Maximum zone-centre vibration frequency of CaSeO3 (Pnma) as a function of share of Se replaced by S

The aim is to find the share of Se replaced by S at which the maximum zone-centre vibration frequency of CaSeO3 (Pnma) reaches 889.3 cm⁻¹, within 2.0 cm⁻¹. Calculations with MACE-MPA-0 in MACE are used to answer this. Calculations are available only at 25, 50, 75 and 100 %, so the question can be answered only for these settings.

Starting at 50 %, the calculation returns 875.6 cm⁻¹. Because the value falls short of the target and one run gives no direction, the next calculation is made at 75 %, with the result 876.8 cm⁻¹. Since the last step did not go far enough, the setting is moved further in the same direction, to 100 %, where the result is 888.6 cm⁻¹. That value is acceptable, and the search is complete.